At which biaxial strain in the (010) plane does the mean nearest-neighbour distance of ZrTi2NbO8 (C222) come to 1.994 Å, within 0.001 Å? Calculations with PBE in VASP are used to answer this. Calculations are available only at the following settings: 0, +0.8, +1.6 and +2.4 %.

The first run, at +0.8 %, gives 2.005 Å. Because stretching a crystal usually moves its atoms apart, a value that is too high points the search towards 0 %, where the result is 1.995 Å. This value is acceptable, being within the tolerance, and the search concludes with two runs in all.